At which pressure does the band gap of NaNO2 (Imm2) come to 2.08 eV, within 0.02 eV? Calculations with PBEsol+D3 in SIESTA give the answer. Results can be looked up for the settings 0, 2.5, 5 and 10 GPa, but not for any intermediate setting.

Starting at 2.5 GPa, we obtain 2.19 eV.

This value is too high. With only one run we cannot tell in which direction to move, so we try 10 GPa next and get 1.90 eV.

Drawing a straight line through the last two results, we expect the target at about 5.3 GPa. The run at 5 GPa, the nearest setting we can use, gives 2.08 eV.

That is close enough to the target of 2.08 eV, and the search ends after three runs.